At which share of Si replaced by Ge does the lattice parameter a of NiSi2 (fluorite) reach 5.67 Å, within 0.01 Å? We answer this with PET-OMAD-S calculations in UPET 0.3.1. The available runs cover 0, 37.5, 50, 75 and 100 % and no other settings.

A first run at 37.5 % yields 5.50 Å. The result falls short of the target. To find the direction, we run at 75 % and obtain 5.60 Å. Right direction, not far enough: we move on to 100 % and obtain 5.67 Å. The result is close enough to 5.67 Å, and no further runs are needed.